Using the unnamed code with PBE, we search for the pressure at which the lattice parameter c of W2MoN3 (I4/mmm) equals 14.633 Å, allowing 0.005 Å. Runs can be performed at 0, 2, 4 and 6 GPa, but not at any intermediate setting.

At 0 GPa, the first result is 14.740 Å. Given that pressure usually shortens the lattice parameters, we step from a result that is too high to 4 GPa. There we find 14.667 Å. A linear estimate from the last two results points to about 5.9 GPa, so we run at 6 GPa and obtain 14.632 Å. This is within the tolerance, so the search ends here after three runs.